One of 12 crystals of four elements is wanted whose volume per atom is 15.70 Å³ within 0.70 Å³. The volume per atom comes from MACE-MPA-0 runs in MACE 0.3.16, one crystal per run.

The table gives the known mean atomic mass of every candidate.

| candidate | structure | mean atomic mass (u) |
|---|---|---|
| ZrHfS3O | Amm2 | 63.65 |
| La2LuTaO7 | Cmmm | 67.79 |
| TiMnPb2O6 | P4/mmm | 61.32 |
| ZnCu2SnO4 | I-4 | 46.90 |
| ZnAlNi6C2 | P4/mmm | 46.85 |
| Sc2Ga2SiO8 | C2/m | 29.65 |
| Mg2Zn2Te3Se | Pm | 80.14 |
| NaLi2TlTe3 | P4/mmm | 89.15 |
| CoNiPdRu | Pmmm | 81.28 |
| Ca2LiBiO4 | P4/mmm | 45.01 |
| MgCdS2O8 | Amm2 | 27.40 |
| Ba2LaCu3O6 | P4/mmm | 58.35 |

Earlier results for crystals of four elements show that those with a higher mean atomic mass mostly have a larger volume per atom. This guides the choice of candidates.

First run: NaLi2TlTe3, giving 33.49 Å³. Above the target. Next is ZnAlNi6C2, whose mean atomic mass is lower at 46.85 u, with a result of 10.63 Å³. From the last two results, a linear estimate puts the target near a mean atomic mass of 56.23 u. The next candidate is therefore Ba2LaCu3O6, with 58.35 u. It gives 15.88 Å³. The crystal fits the target 15.70 Å³. The search is finished.